The question is at which pressure the change in volume per atom of AlIn5N6 (Cm) reaches -2.5 %, within 0.3 %. We answer it with SevenNet-l3i5 calculations in SevenNet 0.13.0. We can only run the calculation at a fixed set of settings, namely 2.5, 5, 7.5 and 10 GPa.

Our first setting is 7.5 GPa, and it gives -4.9 %.
The result is too low. To find out which direction helps, we make a second run at 10 GPa, which comes out at -6.3 %.
Using a straight line through the two latest runs, we'd expect the target at about 3.2 GPa. We run the nearest setting, 2.5 GPa, and get -1.8 %.
We've bracketed the target between 2.5 GPa and 7.5 GPa. So we go to 5 GPa, between the two, and get -3.4 %.
Between 2.5 GPa and 5 GPa there is no other setting to try, and the target of -2.5 % lies between their results. Neither is within the tolerance. The best we have is 2.5 GPa, with -1.8 %. A straight-line interpolation suggests the target would sit near 3.6 GPa.